## Finding the pressure that gives ReWSe4 (P-6m2) a chosen density

This part searches for a value of the pressure that brings the density of ReWSe4 (P-6m2) to 10.19 g/cm³. Results within 0.03 g/cm³ count as a match. The method is PBE+D3(BJ), and the program is VASP. The set of possible settings is 0, 1, 2 and 3 GPa, and no others can be run.

A first run is made at 0 GPa. It gives 9.66 g/cm³. So far the result is too low. Since pressure raises the density, the next setting should be 2 GPa. The run with 2 GPa gives 10.05 g/cm³. The last two runs define a straight line. This line reaches the target at roughly 2.7 GPa. The run at the nearest setting, 3 GPa, gives 10.19 g/cm³. The target of 10.19 g/cm³ is met within the tolerance. The search took three runs.